I searched for the biaxial strain in the (111) plane that gave SrH2 (fluorite) a density of 3.162 g/cm³ within 0.010 g/cm³, calculating each setting with PBEsol in VASP 6.6.1. Only the settings -2.4, -1.2, 0, +1.2 and +2.4 % were available for runs, so I could not check anything in between.

The first run, at 0 %, gave 3.054 g/cm³.

Since stretching a crystal usually lowers its density and the current value was too low, the next run went to -2.4 %. That run gave 3.161 g/cm³.

That was within the tolerance of the target, so the search stopped there.